# Target lattice parameter a for MgO (rock salt) through adjustment of the share of Mg replaced by Nb

We want to find the share of Mg replaced by Nb at which MgO (rock salt) has a lattice parameter a of 4.202 Å, give or take 0.004 Å. The runs use r2SCAN in the unnamed code. Keep in mind that calculations can be run only at 0, 3.7, 6.25 and 12.5 %, so the answer has to be one of these settings.

We start at 3.7 % and obtain 4.226 Å. The result lies above the target, but a single run says nothing about the direction. A second run at 6.25 % gives 4.241 Å. The last step went the wrong way, so we try 0 %, on the other side. It gives 4.204 Å. With this result inside the tolerance, the search is complete. It took three runs in total.